Suppose we need the volume per atom of CoNiSi4 (P4/mmm) to be 12.67 Å³, to within 0.01 Å³. At which strain along [001] under uniaxial stress does that happen? Calculations with PET-MAD-S 1.6 in UPET can tell us. In this tutorial, the only settings we can run are -1.5, -0.75, 0, +0.75 and +1.5 %.

At +1.5 %, the first run comes out at 12.71 Å³. So far the value is too high. Since stretching a crystal usually gives it more volume, the next setting should lie on the side this points to, so we try 0 %. It gives 12.64 Å³. Using a straight line through the two latest results, the estimate is about +0.64 %. The closest setting we can use is +0.75 %, and it yields 12.67 Å³. Here the result matches the target of 12.67 Å³ within the tolerance, and the search ends.